# Finding the pressure that gives ZnGeP2 (chalcopyrite) the minimum direct gap I want

Which pressure brings the minimum direct gap of ZnGeP2 (chalcopyrite) to 1.19 eV, within 0.01 eV, can be answered with PBEsol calculations in the unnamed code, and that is what was done here. The choice is restricted to -1, 0, 0.9, 2.1, 4.5, 9, 15, 22.5 and 30 GPa, since those are the only settings at which runs can be made.

A first calculation at -1 GPa comes out at 1.27 eV. The first run used the setting at the very end of the range, and its result was too high, so the search continued with the settings on the only side left, beginning with 4.5 GPa. It gave 1.13 eV. Following a linear estimate based on the last two runs, the target lies near 2.14 GPa. The nearest available choice, 2.1 GPa, gives 1.19 eV. That falls within the tolerance, so no further runs are needed.

For reference, here are all the runs described above, in the order I made them:

```
pressure (GPa)  minimum direct gap (eV)
-1                                 1.27
4.5                                1.13
2.1                                1.19
```